Question: which of 13 crystals that contain chlorine has a band gap of 3.30 eV, within 0.20 eV? The band gap is calculated with G0W0@PBE in ABINIT, one candidate at a time. Before these calculations, the crystal structures had been relaxed with r2SCAN. Each candidate's mean atomic mass is known beforehand and listed below.

| candidate | structure | mean atomic mass (u) |
|---|---|---|
| CaCl2 | Pnnm | 36.99 |
| InCl | CsCl type | 75.13 |
| KICl2 | R-3m | 59.22 |
| CsICl2 | R-3m | 82.68 |
| CsSnBrCl2 | P4/mmm | 80.48 |
| CsCl | CsCl type | 84.18 |
| CaBrCl | Cmmm | 51.81 |
| RbCl | rock salt | 60.46 |
| K2ICl | P4/mmm | 60.14 |
| NaCl | rock salt | 29.22 |
| TlCl | CsCl type | 119.91 |
| K3I2Cl | P-3m1 | 67.76 |
| CsCl | rock salt | 84.18 |

For crystals that contain chlorine, earlier results suggest that the band gap is mostly smaller where the mean atomic mass is higher, so the choice follows the mean atomic mass. First up is K3I2Cl, at 6.03 eV. The result is too high. Next comes CsCl (CsCl type), whose mean atomic mass is higher (84.18 u). It gives 7.66 eV. CsCl (CsCl type) breaks the rule of thumb and moves away from the target. Since mean atomic mass is not all that counts, the search goes on. To come down, the next choice is TlCl, whose mean atomic mass of 119.91 u is higher. It gives 3.42 eV. This crystal fits the target, so the search stops here.